Calculations with PBEsol in SIESTA were used to find the biaxial strain in the (10-10) plane at which CrRe2 (P-3m1) attains a volume per atom of 13.902 Å³, within 0.030 Å³. Calculations can be performed only at the following settings: -2.4, -1.2, 0, +1.2 and +2.4 %.

The calculation at -1.2 %, the first of the series, gave 13.542 Å³. Because stretching a crystal usually gives it more volume, a value that is too low indicates on which side the next setting should lie. Accordingly, +1.2 % was tried, with a result of 13.889 Å³. With this, the target was reached to within the tolerance after two runs in total.